We search for the biaxial strain in the (001) plane that brings the volume per atom of HfTiW2Mo2 (Imm2) to 17.51 Å³ within 0.03 Å³, using PBEsol in VASP. The available runs cover -2, -1, 0, +1 and +2 % and no settings in between.

The search begins at −1 %, which gives 17.05 Å³. The current result is too low, and stretching a crystal usually gives it more volume. The search therefore tries 0 % next and obtains 17.21 Å³. The linear estimate from the last two runs puts the target near +1.9 %. We run the closest setting, +2 %, and get 17.51 Å³. That result meets the tolerance, and the search ends after three runs.